We search for the biaxial strain in the (010) plane that brings the band gap of Na4ZrCO6 (C2) to 5.63 eV ± 0.01 eV, using PBE0@PBE in GPAW. The calculations start from structures that had already been relaxed with PBE. Calculations are available only at -1.5, 0, +1.5 and +3 %.

Starting from +1.5 % gives 5.72 eV. This is too high, and one run does not show which way to go. A second run at 0 % gives 5.81 eV. A linear estimate from the last two points gives about +3.0 %. The closest setting available, +3 %, gives 5.63 eV. This meets the target within the tolerance, which ends the search.